# On the pressure needed for a given mean nearest-neighbour distance in TaVN2 (P4/mmm)

Which pressure gives TaVN2 (P4/mmm) a mean nearest-neighbour distance of 2.113 Å, within 0.001 Å, is determined here by calculations with PBEsol in VASP 6.6.1. Runs could be performed at 0, 2.5, 5 and 10 GPa and at no other settings.

The first run, at 10 GPa, gives 2.104 Å.

Here the value was too low, and pressure usually brings the atoms closer together. The next setting chosen on that basis was 5 GPa, giving 2.113 Å. That result is within the tolerance, and no further runs were needed.